Finding the biaxial strain in the (001) plane that gives GeSnTeSe (Pm) its target in-plane stress

Goal: find the biaxial strain in the (001) plane at which the in-plane stress of GeSnTeSe (Pm) reaches -1.079 GPa, within 0.200 GPa. We run r2SCAN+rVV10 calculations in VASP. We can run the calculations only at -3, -1.5, +1.5 and +3 %.

The run at +1.5 % gives 1.025 GPa.

The value so far is too high. Since more stretching needs more tensile stress, the next run moves to -3 %, which gives -2.336 GPa.

Drawing a straight line through the last two points puts the target near -1.3 %. At -1.5 %, the nearest option, we obtain -1.218 GPa.

The value is close enough to -1.079 GPa, so the search closes after three runs.